To find out which biaxial strain in its plane gives MnBr2 (single layer) a mean nearest-neighbour distance of 2.666 Å, within 0.001 Å, we carry out a series of PBEsol calculations in SIESTA. Calculations are available only at the following settings: 0, +0.5, +1 and +1.5 %.

A first calculation at 0 % yields 2.662 Å.

The value so far is too low. Since stretching a crystal usually moves its atoms apart, the next setting to try is +0.5 %, which gives 2.666 Å. Since this agrees with 2.666 Å within the tolerance, the search is complete after two runs.